Maximum atomic spin moment of MnIr (P4/mmm) as a function of biaxial strain in the (001) plane

Calculations with PBEsol in Quantum ESPRESSO are used to determine the biaxial strain in the (001) plane at which MnIr (P4/mmm) has a maximum atomic spin moment of 2.260 μB, within 0.030 μB. Because the runs were restricted to -2.4, -1.2, 0, +1.2 and +2.4 %, intermediate settings are not considered here.

The search begins at 0 %, where the result is 2.079 μB. With the result below the target and no direction yet known, a second run at −2.4 % is needed. It gives 1.812 μB. The last two runs, joined by a straight line, point to roughly +1.6 %. Since +1.2 % is the nearest setting available, it is calculated next and gives 2.210 μB. Further along in the same direction, at +2.4 %, the calculation gives 2.338 μB, as the previous step was too short. The target 2.260 μB falls between the results for +1.2 % and +2.4 %, which are adjacent settings. Both miss the tolerance. Closest: +1.2 %, at 2.210 μB. A straight line between the two results crosses the target near +1.7 %.